The aim is to find, by calculation with PET-MAD-S 1.6 in UPET, the strain along [0001] under uniaxial stress for which the volume per atom of CuAgAu4Sn6 (P3m1) equals 22.31 Å³ within 0.01 Å³. Calculations are available at 0, +0.5, +1 and +1.5 % and at no other settings.

The first run, at 0 %, gives 22.27 Å³.

It is known that stretching a crystal usually gives it more volume. Given a value that is too low, the search turns to +0.5 %, where the result is 22.31 Å³.

That is close enough to the target of 22.31 Å³, so no further run is needed.